### Search of crystals that contain germanium for a set value of effective hole mass

Among 11 crystals that contain germanium, one with an effective hole mass of 0.45 mₑ is wanted, to within 0.07 mₑ. The effective hole mass is obtained for each candidate in turn with GLLB-SC, using GPAW. The geometries were taken from an earlier relaxation with rev-vdW-DF2.

The following table lists the minimum direct gap of the candidates, drawn from calculations carried out earlier.

| candidate | structure | minimum direct gap (eV) |
|---|---|---|
| GeSnO2 | Aem2 | 3.33 |
| GeF2 | P2_12_12_1 | 6.74 |
| Ge2Pb2TeSe3 | Pm | 1.00 |
| Ge2TeSe | Pmc2_1 | 0.84 |
| MgGeSn2O4 | Cm | 3.60 |
| GeSnSeS | P2_1/m | 1.56 |
| GeBiSbTe4 | R3m | 0.72 |
| Ge2NF | Pmn2_1 | 1.46 |
| GeF2 | Pnma | 6.85 |
| CdGeSn2O4 | Cm | 2.37 |
| Ge2BrN | Pmn2_1 | 1.61 |

Earlier results for crystals that contain germanium show that those with a larger minimum direct gap mostly have a larger effective hole mass. This trend, which holds for crystals that contain germanium, guides the choice of candidates. First, CdGeSn2O4 is calculated, giving an effective hole mass of 1.56 mₑ. Too high, so the search moves to a smaller minimum direct gap. GeBiSbTe4, at 0.72 eV, yields 0.08 mₑ. On a straight line through the two latest results, the target corresponds to a minimum direct gap of about 1.13 eV. Among the remaining candidates Ge2Pb2TeSe3 is nearest, with 1.00 eV. Its value is 0.26 mₑ. That falls short, so the next candidate is Ge2NF, with a larger minimum direct gap of 1.46 eV. The calculation gives 0.77 mₑ. The search ends here without a result. By the rule applied and the data gathered, the minimum direct gap of the wanted crystal ought to lie between 1.00 eV and 1.46 eV. No remaining candidate has a value in this window. The closest approach was 0.26 mₑ, for Ge2Pb2TeSe3.